To find where the mean nearest-neighbour distance of Si3Ge3N8 (R3) comes to 1.7442 Å, within 0.0020 Å, we vary the biaxial strain in the (0001) plane and calculate each setting with MACE-MPA-0+D3(BJ) in MACE. We can compute the crystal only at -3.6, -2.4, -1.2 and 0 %.

Starting at 0 %, we get 1.7689 Å. So far the result is too high, and physics points the way: stretching a crystal usually moves its atoms apart. The search therefore tries -2.4 % and obtains 1.7491 Å. The change moved the result toward the target but not all the way. A run at -3.6 % gives 1.7404 Å. No setting meets the target. The neighbours -3.6 % and -2.4 % bracket 1.7442 Å, but both miss it by more than the tolerance allows. Of the two, -3.6 % comes closest with 1.7404 Å, and a straight line between them crosses the target near -3.1 %.

The table that follows brings the runs together in the order in which we performed them.

```
strain (%)  mean nearest-neighbour distance (Å)
0                                        1.7689
-2.4                                     1.7491
-3.6                                     1.7404
```